Adjusting the biaxial strain in its plane to obtain the required minimum direct gap in Sc2TeSe2 (single layer)

Using GPAW 26.7.0 with PBEsol, a series of runs is made to locate the biaxial strain in its plane at which the minimum direct gap of Sc2TeSe2 (single layer) matches 1.464 eV to within 0.006 eV. Only the settings 0, +1.2, +2.4 and +3.6 % are available for these runs.

The search begins at 0 %, where the value is 1.342 eV. Next is +1.2 %, which gives 1.390 eV. It was chosen because the first run, at an extreme of the range, gave a value below the target, so only one side of the range was left to search.

The last two points, joined by a straight line, meet the target at around +3.1 %. Taking the nearest available setting, +3.6 %, the result is 1.467 eV. That lies within tolerance of the target of 1.464 eV, and the search stops after three runs.